The aim is to identify which of 9 crystals of space group Cc has a formation energy of -1.4377 eV/atom, within 0.0500 eV/atom. The formation energy is calculated for one candidate at a time with LDA in the unnamed code. Values of volume per atom from earlier calculations are given for all candidates in the following table.

| candidate | volume per atom (Å³) |
|---|---|
| BaSeS | 29.1 |
| Ga2BP3 | 16.4 |
| Ga2BSb3 | 23.7 |
| Cu2SnS3 | 18.9 |
| AlGa2P3 | 19.8 |
| PdAsP | 17.4 |
| CaSeS | 22.2 |
| SrSeS | 25.4 |
| Ga2InP3 | 21.2 |

For crystals of space group Cc, earlier results indicate that the formation energy is mostly lower where the volume per atom is larger. The candidates are chosen on this basis. The search begins with AlGa2P3, giving -0.4756 eV/atom. Since the value was above the target, SrSeS was tried next, with a larger volume per atom of 25.4 Å³. The result was -1.4659 eV/atom. This is within the tolerance of the target, so this crystal is the one sought, and the search was ended after two runs.